### Finding the biaxial strain in the (001) plane at which Cs2AlGaS4 (C2) reaches a chosen density

Calculations with r2SCAN in VASP 6.6.1 are used to find out which biaxial strain in the (001) plane brings the density of Cs2AlGaS4 (C2) to 3.381 g/cm³, to within 0.010 g/cm³. Only a fixed set of settings is available for the runs, namely -2.4, -1.2, 0, +1.2 and +2.4 %.

Starting at 0 %, the calculated value is 3.248 g/cm³. Because stretching a crystal usually lowers its density, and the value at this point is too low, it makes sense to move to -2.4 %. This run gave 3.380 g/cm³. Since this lies within the tolerance, no further runs are needed.